For TaRuPb2O6 (P4/mmm), the density should come to 10.621 g/cm³, within 0.030 g/cm³, and the task is to find the pressure that does this. Calculations are made with r2SCAN in VASP. The calculations can be set up at 0, 5, 10 and 15 GPa, and at no other settings.

First run: at 0 GPa, the value is 10.142 g/cm³. The value so far is too low. Since pressure raises the density, the next run moves to 10 GPa, which gives 10.623 g/cm³. The target is reached at 10 GPa, where the value is 10.623 g/cm³. In total, two runs were made. Interpolated between the runs, 10.621 g/cm³ exactly corresponds to roughly 9.96 GPa.